**Screening of crystals that contain molybdenum for a target mean nearest-neighbour distance**

Which of 12 crystals that contain molybdenum has a mean nearest-neighbour distance of 1.887 Å, within 0.030 Å? The mean nearest-neighbour distance is calculated with PBEsol in the unnamed plane-wave code, one candidate at a time. The mean atomic mass of the candidates, known in advance, is listed below.

\begin{tabular}{lr}
\hline
candidate & mean atomic mass (u) \\
\hline
TiMo8 (I4/mmm) & 90.61 \\
Ta2V3MoC6 (P3m1) & 56.90 \\
Hf2TiMoSi4 (Pmm2) & 76.64 \\
MoGe (P2\_13) & 84.29 \\
W2MoSi6 (C2/m) & 70.24 \\
Ti2Pd3MoGe3 (Amm2) & 80.98 \\
HfMoO5 (C2/m) & 50.63 \\
TiMoC (I-4m2) & 51.94 \\
Ta2Mo (I4/mmm) & 152.62 \\
WMoGe4 (P4/mmm) & 95.05 \\
Nb2V3Mo (R-3m) & 72.43 \\
Ta2NbMoC3 (Pm) & 83.83 \\
\hline
\end{tabular}

Earlier results for crystals that contain molybdenum show that those with a higher mean atomic mass mostly have a larger mean nearest-neighbour distance. This guides the choice among the candidates. The first candidate is Ta2Mo, with a mean nearest-neighbour distance of 2.754 Å. The value is too high. With a lower mean atomic mass of 76.64 u, Hf2TiMoSi4 is next and gives 2.627 Å. To lower the result, a crystal with a lower mean atomic mass is taken: TiMoC (51.94 u). Its result is 2.032 Å. The result is too high. A crystal with a lower mean atomic mass follows, HfMoO5 at 50.63 u, and gives 1.874 Å. The result lies within the tolerance, so this crystal is the one sought. The search took four runs.